## Identifying a crystal with a required density among crystals that contain aluminium

This section describes a search among 10 crystals that contain aluminium for a density of 12.9 g/cm³ (tolerance 0.2 g/cm³). Candidates were calculated sequentially with PET-OMat-S in UPET.

Known values of mean atomic mass for the candidates are collected in the table below.

```
candidate    structure  mean atomic mass (u)
ScAlGaN3          Imm2                    31
AlIn2P3             Cc                    58
Mn2AlAs           P2_1                    53
Al4In2As3P3         Cm                    55
TiAlRh2         P4/mmm                    70
Al8Cd2NiPt        P2/m                    58
TaAlW            P-6m2                   131
AlCuW2O8          C2/c                    49
V3Al2Mo3          Pmm2                    62
Al4NiRu3         Im-3m                    59
```

Previous results for crystals that contain aluminium show a general tendency for the density to be higher when the mean atomic mass is higher, and candidates were chosen with this in mind. We began with AlCuW2O8, obtaining a density of 7.4 g/cm³. Since the result is too low, a candidate with a higher mean atomic mass was selected, namely TiAlRh2 (70 u), which gives 8.1 g/cm³. As the result falls short of the target, we turned to TaAlW, whose mean atomic mass is higher (131 u). The calculated value is 12.8 g/cm³. The search thus ends with this crystal, whose value agrees with the target of 12.9 g/cm³ within the tolerance.